For In4SbAs3 (P3m1), I searched for the thickness of a film with (11-20) faces that brings the ionisation energy to 4.83 eV ± 0.02 eV. All runs used PBE in the unnamed plane-wave code. Only the settings 4.4, 6.7, 8.9 and 11.1 Å are open to me for calculations.

I started at 4.4 Å and obtained 5.20 eV. I started at the end of the available range and got a value that was too high. That leaves only the settings on one side, and I continued with 6.7 Å, which gave 5.05 eV. I continued in the same direction to 8.9 Å, since the previous step had not gone far enough. It gave 4.96 eV. The value moved the right way, but not enough. The next run, at 11.1 Å, gave 4.82 eV. The result lies within the tolerance of the target, so no further runs are needed.